Target: an electron affinity of 3.862 eV, with a tolerance of 0.090 eV. Candidates: 9 films that contain oxygen. Each is calculated in turn with PBEsol in the unnamed plane-wave code. From earlier calculations, the band gap of each candidate is already known:

\begin{tabular}{lrrr}
\hline
candidate & crystal structure & film & band gap (eV) \\
\hline
SrBiClO2(100) & Cmcm & 5.7 Å & 2.300 \\
Sr3SiO(001) & Pnma & 7.0 Å & 0.175 \\
CdBiBrO2(010) & P2\_1/m & 4.2 Å & 3.034 \\
NiMoO4(110) & Cmcm & 4.7 Å & 0.164 \\
ZrHfO4(001) & P-42\_1m & 12.9 Å & 3.634 \\
Li2HIO(001) & Pnma & 9.7 Å & 3.837 \\
MgZn2CuO4(110) & – & 8 Å, Mg at the surface & 0.528 \\
Mg3Zn2CdO6(10-10) & P31m & 14.9 Å & 1.573 \\
K2Ge2Pb2O7(10-10) & P-3 & 10.0 Å & 2.478 \\
\hline
\end{tabular}

Among films that contain oxygen, a larger band gap has mostly gone with a smaller electron affinity in earlier results, and this guides which candidate we try.

1. The calculation for ZrHfO4(001), our first candidate, gives an electron affinity of 2.130 eV.
2. That's too low, so next is a crystal with a smaller band gap: Mg3Zn2CdO6(10-10), at 1.573 eV. It gives 4.320 eV.
3. The linear estimate from the last two results points to a band gap near 2.004 eV. The nearest remaining crystal is SrBiClO2(100) (2.300 eV), which gives 3.812 eV.

This is the crystal we were looking for, so the search ends here.